The task: find the pressure that gives BaHgF4 (R-3m) a band gap of 2.59 eV, within 0.01 eV. We use PBEsol in GPAW 26.7.0. Only the settings 0, 2, 4 and 8 GPa are available for a run, and the search stays within them.

The search begins at 0 GPa, which gives 2.37 eV. The search starts at the end of the available range, but the value there is too low. As a result, every remaining candidate lies on one side, and 2 GPa comes next. It yields 2.44 eV.

From a straight line through the last two points, the target lies at about 6.3 GPa. The nearest setting, 8 GPa, gives 2.59 eV. With this value inside the tolerance, no further run is needed.

The table lists each of these runs in turn, from first to last.

```
pressure (GPa)	band gap (eV)
0	2.37
2	2.44
8	2.59
```